### Selection from crystals that contain magnesium by band gap

To find which of 10 crystals that contain magnesium reaches a band gap of 3.2 eV within 0.1 eV, the band gap is calculated for one candidate after another with PBE in Quantum ESPRESSO 7.5. Structure relaxation was done separately, with PBEsol, before these calculations.

Each candidate's mean atomic mass is available in advance, as listed here.

```
candidate,structure,mean atomic mass (u)
MgGeO3,Pnma,28.99
Mg2CdBi2,P-3m1,115.80
Mg3CdTe3Se,Pmm2,80.89
Mg6AsP3,R-3m,31.37
MgCO3,R-3c,16.86
CaMgAsI,Pmm2,66.55
MgRh,CsCl type,63.61
MgZnCd2Te4,P3m1,103.11
Mg2SiPb,P6_3/mmc,70.97
RbLaMg4As4,P2/m,62.13
```

Earlier results for crystals that contain magnesium show that those with a higher mean atomic mass mostly have a smaller band gap. This guides the choice. Run 1 is Mg2CdBi2. Its band gap is 0.0 eV. Since the value is below the target, a candidate with a lower mean atomic mass follows: MgRh, at 63.61 u. Result: 0.0 eV. The result falls short of the target. Next is a crystal with a lower mean atomic mass, MgCO3 (16.86 u), which gives 5.1 eV. Joining the last two results by a straight line, the target corresponds to a mean atomic mass near 34.28 u. Next is Mg6AsP3, at 31.37 u, giving 0.6 eV. The straight line through the last two results reaches the target at a mean atomic mass of about 22.99 u, and MgGeO3 (28.99 u) is closest among those left. It gives 3.2 eV. This is the crystal that was looked for, after five runs.